This workflow searches 11 crystals of three elements for one whose maximum zone-centre phonon frequency without LO shift equals 363.16 cm⁻¹ to within 10.00 cm⁻¹, calculating candidates one after another with PET-OMat-S in UPET.

Each candidate's mean atomic mass is already known and serves as a guide. The values are listed below.

```
candidate     structure  mean atomic mass (u)
ZrAg3B2          P6/mmm                 72.74
FeIr3Sn4             R3                138.42
Fe4Co3Pt          Im-3m                 74.41
Zr5SiN8           F-43m                 42.59
Ni5RhMo2           Amm2                 73.53
HfSiGe             C2/c                 93.07
Zr2InS3           P-3m1                 65.57
CsHf2P2          I4/mmm                110.37
NbInPt     half-Heusler                134.27
MnAuAs           P4/nmm                108.94
CoNi2Sn         Heusler                 73.76
```

Since, among crystals of three elements, the maximum zone-centre phonon frequency without LO shift has mostly been lower where the mean atomic mass is higher, the workflow takes this into account when choosing the next candidate. For CoNi2Sn, the first crystal calculated, the maximum zone-centre phonon frequency without LO shift is 214.98 cm⁻¹. With the last result too low, Zr5SiN8 is chosen next for its lower mean atomic mass of 42.59 u. Its calculation gives 779.73 cm⁻¹. From the last two points, a linear estimate suggests a mean atomic mass of roughly 65.58 u. The candidate nearest to this is Zr2InS3, with 65.57 u, and its result is 363.62 cm⁻¹. This crystal is therefore the one the search was looking for, and the search ends after three runs.